Which of 14 crystals that contain zinc has a band gap of 4.27 eV, within 0.20 eV? The band gap was calculated for one candidate at a time with G0W0@PBE in VASP. Structural relaxation was carried out beforehand with PBE, and the resulting structures were used without further change. For every candidate, the mean atomic mass is known beforehand and given below.

```
candidate             mean atomic mass (u)
Mg3ZnO4 (Pm-3m)                      25.29
ZnSe (zinc blende)                   72.18
ZnTe (P6_422)                        96.49
ZnPbSeS (P3m1)                       95.90
MgZn2SnO4 (P3m1)                     42.22
LiZnP (half-Heusler)                 34.43
Zn4Te3Se (P3m1)                      90.41
BaSrZn2N2F2 (P4mm)                   52.72
ZnCdTe2 (P3m1)                      108.25
Mg3ZnO4 (Cmmm)                       25.29
ZnBeS2 (P3m1)                        34.63
CaZnF4 (P4/mmm)                      30.24
MgZnS2 (P-4m2)                       38.45
MgZnSiGeO6 (R3)                      28.64
```

In earlier results for crystals that contain zinc, crystals with a higher mean atomic mass have mostly shown a smaller band gap. This observation is used to choose among the candidates. The value obtained for MgZnS2, the starting candidate, is 3.84 eV. As the result falls short of the target, the search moves to a lower mean atomic mass. The next candidate, CaZnF4 (30.24 u), yields 7.18 eV. The last two results define a straight line. It reaches the target at a mean atomic mass of about 37.39 u. Among those left, ZnBeS2 is closest, at 34.63 u, and gives 4.41 eV. The result falls within the tolerance, so this crystal is the one that was looked for, and the search ends after three runs.